# Finding the biaxial strain in the (100) plane at which Co2NiPd (P2_1/m) reaches a wanted density of states near the Fermi level

Using VASP with PBEsol, we search for the biaxial strain in the (100) plane at which the density of states near the Fermi level of Co2NiPd (P2_1/m) equals 0.970 states/eV per atom, allowing 0.004 states/eV per atom. Runs can be performed at -1, 0, +1 and +2 %, but not at any intermediate setting.

Our first run is at +2 % and gives 1.027 states/eV per atom. A value that is too high at an end setting leaves only one direction open. Moving that way, we try +1 % next and find 0.996 states/eV per atom. Fitting a straight line to the last two runs gives about +0.2 %. Running at 0 %, the nearest setting, yields 0.968 states/eV per atom. This lies within the tolerance, which completes the search.